**Band gap of InGeBiTe4 (single layer) as a function of biaxial strain in its plane**

The question is which biaxial strain in its plane brings the band gap of InGeBiTe4 (single layer) to 1.34 eV, with a tolerance of 0.01 eV. It is answered with PBE0 calculations in the unnamed code. Geometries come from a prior relaxation with PBE. Only the following settings can be computed: -1, 0, +0.5 and +1 %.

A first run at 0 % yields 1.40 eV. The value is too high. A single run gives no direction, so a second run follows at +1 %, giving 1.44 eV. From a straight line through the two latest points, the target lies at about −1.50 %. At −1 %, the nearest setting, the result is 1.34 eV. This is within the tolerance, and the search ends here.